The target is a volume per atom of 11.60 Å³ ± 0.01 Å³ for NiCu (I4_1/amd). The biaxial strain in the (001) plane is varied, and each setting is evaluated with PBE in CP2K 2026.2. Only the settings 0, +0.75, +1.5 and +2.25 % can be used for the runs.

Starting at 0 % gave 11.51 Å³.

Because stretching a crystal usually gives it more volume, a result that is too low indicates on which side the next setting lies. +1.5 % was therefore run, giving 11.61 Å³. At +1.5 %, the result of 11.61 Å³ satisfies the target of 11.60 Å³. In total, two runs were needed.